We calculate the formation energy of 12 crystals that contain zirconium one after the other with PBE in CP2K, until a value lies within 0.100 eV/atom of -2.977 eV/atom.

Earlier calculations give the volume per atom of each candidate, listed below.

```
candidate           volume per atom (Å³)
ZrHfGeSnO8 (I-4)                    11.3
Zr2Si3Ge3C2 (R3m)                   18.1
ZrTeO (P2_13)                       19.0
ZrNb2Pb3O9 (Pm)                     14.2
LiZr2SbO6 (P4/mmm)                  14.1
Zr4CoPt3Si4 (Pm)                    16.1
SrZrAl2O6 (P4/mmm)                  10.3
ZrTiGe2 (R-3m)                      19.1
ZrTaCu2 (Pmma)                      16.4
Zr2MoN3 (P-3m1)                     11.4
Zr3HfS8 (R-3m)                      19.3
Zr4HfTi3Si8 (Pm)                    16.7
```

Within crystals that contain zirconium, earlier results link a larger volume per atom to a higher formation energy in most cases. Candidates are chosen with this in mind.

The first candidate is Zr2Si3Ge3C2, with a formation energy of 0.185 eV/atom.

The result exceeds the target. Moving to a smaller volume per atom, we take SrZrAl2O6 (10.3 Å³), which gives -2.924 eV/atom.

With this result the crystal in question is found, after two runs.